# Searching crystals of space group R3m for a given maximum zone-centre phonon frequency without LO shift

Among 11 crystals of space group R3m, the search looks for one with a maximum zone-centre phonon frequency without LO shift of 712.56 cm⁻¹ (within 20.00 cm⁻¹). Each candidate is calculated separately with PBE in VASP 6.6.1.

Listed below is the bulk modulus for each candidate, known from calculations carried out earlier.

```
candidate,bulk modulus (GPa)
Al4InP5,77.40
YAlN2,129.09
In4AsP2N,62.27
Ga2In3As3P2,55.78
Ga2In3AsP4,60.71
In2TeC,44.93
InAlN2,150.46
Al2GaB2N5,225.11
In5Sb2As2P,44.07
Ga2In3Sb4As,41.21
Si3C,95.44
```

Earlier results for crystals of space group R3m show that those with a higher bulk modulus mostly have a higher maximum zone-centre phonon frequency without LO shift. This guides the choice of candidates.

The first candidate is In4AsP2N, and its maximum zone-centre phonon frequency without LO shift comes out as 473.21 cm⁻¹. To bring the result up, the search picks a crystal with a higher bulk modulus: YAlN2 (129.09 GPa). It gives 691.21 cm⁻¹. Drawing a straight line through the last two points gives a bulk modulus of roughly 135.63 GPa for the target, and the nearest remaining candidate, InAlN2 (150.46 GPa), yields 699.86 cm⁻¹. This is the crystal that was looked for, found after three runs.